### Finding a crystal with a wanted band gap among crystals of space group R-3m

Here we look for a crystal with a band gap of 7.250 eV, within 0.200 eV, among 10 crystals of space group R-3m. One candidate at a time is calculated with r2SCAN+D4 using VASP. As a preparation step, all crystal structures were relaxed with PBEsol.

To guide the choice, the table below gives the known mean atomic mass for every candidate.

| candidate | mean atomic mass (u) |
|---|---|
| K5BrCl4 | 42 |
| AgBiS2 | 95 |
| LiAlO2 | 16 |
| Sr2HN | 48 |
| LiIn4F5 | 56 |
| Li5BrCl4 | 26 |
| Al4C3 | 21 |
| Na5BrCl4 | 34 |
| GaAlN2 | 31 |
| Cu3AgO2 | 55 |

Earlier results for crystals of space group R-3m show that those with a higher mean atomic mass mostly have a smaller band gap. We can use this to guide the choice.

The first candidate is GaAlN2, and its band gap comes out as 3.002 eV. That falls short, so the next candidate is Al4C3, with a lower mean atomic mass of 21 u. Its result is 1.683 eV. This time the rule of thumb did not hold: Al4C3 took us further from the target. Clearly the mean atomic mass is not the only factor, so we go on. Because the result is too low, we choose LiAlO2, whose mean atomic mass of 16 u is lower. Its result is 7.385 eV. That value is close enough to the target of 7.250 eV, and this crystal is the one the search was after. It took three runs.